Which of 11 crystals of space group P-62m has a density of 7.600 g/cm³, within 0.200 g/cm³? Candidates are calculated one at a time with SevenNet-0 in SevenNet 0.13.0.

The candidates and their known mean atomic masses are listed below.

| candidate | mean atomic mass (u) |
|---|---|
| Fe6Ge2B | 55 |
| Ti3Co3Si2Ge | 50 |
| Hf3Co3Si2Ge | 93 |
| Zr3Co3Si2Ge | 64 |
| LaMgGa | 78 |
| SmCdPd | 123 |
| Ag6Si2B | 79 |
| YCdPd | 103 |
| ScFeGe | 58 |
| HfCoB | 83 |
| Ta9Co2S6 | 114 |

We rely on a trend found in earlier results for crystals of space group P-62m. A higher mean atomic mass there mostly comes with a higher density. This trend informs which candidate to try. The first candidate is ScFeGe, with a density of 6.003 g/cm³. Since the value is too low, LaMgGa is taken next for its higher mean atomic mass of 78 u. The result is 5.044 g/cm³. The value for LaMgGa went the wrong way. This shows that the mean atomic mass is not the only factor. Since the value is too low, YCdPd is taken next for its higher mean atomic mass of 103 u. The result is 7.699 g/cm³. This crystal meets the target within the tolerance. The search is complete.